**Going through crystals that contain indium for one with the wanted effective hole mass**

Looking for an effective hole mass of 4.544 mₑ within 0.100 mₑ among 12 crystals that contain indium, calculating one candidate at a time with revTPSS in VASP 6.6.1. The crystal structures were relaxed beforehand with PBE.

The table below gives the band gap of each candidate, taken from earlier calculations.

```
candidate            band gap (eV)
ScInN2 (R-3m)                 1.88
Al2GaInSb4 (P1)               0.41
YInN2 (R-3m)                  1.42
Sc2AlGa3In2O12 (R3)           2.83
Sc2AlInN4 (Cm)                1.33
Sc3GaInN5 (R3m)               1.14
Sc3InBN5 (R3m)                0.78
RbZr2InO6 (I-42m)             1.71
Al2InBN4 (P3m1)               1.00
Li2In2SiGe3O12 (P1)           2.80
YScInN3 (I4mm)                0.67
AlGa2In3P6 (Pm)               1.09
```

For crystals that contain indium, past results show band gap and effective hole mass mostly rising together: a larger band gap, a larger effective hole mass. That steers the search. First candidate: Al2InBN4, with an effective hole mass of 0.632 mₑ. That falls short. Trying a larger band gap with Li2In2SiGe3O12 (2.80 eV) gives 2.721 mₑ. Below target. Next is Sc2AlGa3In2O12, with a larger band gap (2.83 eV). Result: 4.535 mₑ. That matches 4.544 mₑ within the tolerance, so this is our crystal.